Finding the pressure that gives CaRh2 (cubic Laves) a wanted lattice parameter a

Using PBE in VASP, we calculate the lattice parameter a of CaRh2 (cubic Laves) at several values of the pressure until it reaches 7.39 Å, within 0.01 Å. Here the available settings are 0, 2.5, 5, 7.5 and 10 GPa, and results exist for no others.

The search opens with a run at 7.5 GPa, which gives 7.43 Å. As the value we have is too high, we use the fact that pressure usually shortens the lattice parameters to decide where to go next. This points to 10 GPa, for which the calculation gives 7.39 Å. The result agrees with 7.39 Å to within the tolerance, and no further runs are needed.